At which share of Al replaced by Ga does the lattice parameter a of Al2O3 (R-3) come to 4.850 Å, within 0.010 Å? We determine this with MACE-MPA-0 in MACE 0.3.16. The available settings are 0, 25, 50, 75 and 100 %, and no others.

The search begins at 100 %, where the result is 5.084 Å. A first result above the target at the outermost setting leaves only one direction open. The search therefore turns to 75 % and finds 5.020 Å. From a linear estimate through the last two runs, the target lies at about 9 %. The closest setting we can use is 0 %, which gives 4.849 Å. The value falls within the tolerance, and the search concludes here.